Calculations with PBEsol in GPAW are used to find a biaxial strain in the (001) plane for SiGe7 (Cmm2). At that setting, the volume per atom should equal 23.232 Å³ within 0.050 Å³. Calculations are available only at the following settings: -1, 0, +1 and +2 %.

The first setting is 0 %. It gives 22.537 Å³. The current value is too low. We recall that stretching a crystal usually gives it more volume. This points to +1 % as the next setting, and the calculation gives 22.873 Å³. On a linear estimate, the target lies at about +2.1 %. The nearest setting we can use is +2 %. There the value is 23.232 Å³. That value falls within the tolerance, and the search stops here.